Among 12 crystals that contain yttrium, the aim is to find one with a maximum zone-centre phonon frequency without LO shift of 210.4 cm⁻¹, within 20.0 cm⁻¹, by calculating the maximum zone-centre phonon frequency without LO shift with PBE in CP2K for one candidate after another. Values of the bulk modulus for all candidates are available from earlier calculations and appear below.

```
candidate         bulk modulus (GPa)
YCu (CsCl type)                68.14
YAu (CsCl type)                86.63
LuYO3 (P3m1)                  148.53
YAlN2 (R3m)                   126.22
YGaN2 (P3m1)                  118.82
YAlO3 (R3m)                   169.42
YB2 (P6/mmm)                  165.01
YSb (rock salt)                60.69
YSc2N3 (Immm)                 178.36
CaY2Se4 (spinel)               48.37
LaYSi2O7 (C2)                 123.95
YPbPS (P4/mmm)                 70.45
```

Among crystals that contain yttrium, a higher bulk modulus has mostly gone with a higher maximum zone-centre phonon frequency without LO shift in earlier results, and this guides the search.

For YGaN2, the first candidate, the result is 611.2 cm⁻¹.

Next, because the value is too high, comes CaY2Se4, whose bulk modulus of 48.37 GPa is lower. Its result is 213.9 cm⁻¹.

Since this is within the tolerance of the target value, this crystal is the one that was looked for, found after two runs.